The density of CsOs2O6 (Fd-3m) is to be brought to 7.420 g/cm³, within 0.030 g/cm³, by choosing the pressure. Calculations use MACE-MPA-0 in MACE 0.3.16. Only the settings 0, 3, 6, 9 and 12 GPa are available for calculation.

The first run, at 6 GPa, gives 7.786 g/cm³. The last result was too high. The relevant physical fact is that pressure raises the density. Accordingly, 0 GPa was chosen next. This run gave 7.434 g/cm³. This result matches the target of 7.420 g/cm³ within the tolerance. The search ends here, after two runs.